We look for the pressure that gives Bi5Sb3 (R3m) a lattice parameter c of 10.668 Å, within 0.080 Å. Each run is a MACE-MPA-0 calculation in MACE 0.3.16. Runs were possible at a fixed set of settings only. These were 0, 1.5, 3 and 4.5 GPa.

We start at 0 GPa. The result is 12.374 Å. The current value is too high. Here the physics helps, since pressure usually shortens the lattice parameters. The next setting is therefore 3 GPa. It gives 11.552 Å. Right direction, too small a step. At 4.5 GPa, further on, the result is 10.684 Å. That is within the tolerance, and the search ends.

All of these runs are collected in the table below. They appear in the order they were made.

| pressure (GPa) | c (Å) |
|---|---|
| 0 | 12.374 |
| 3 | 11.552 |
| 4.5 | 10.684 |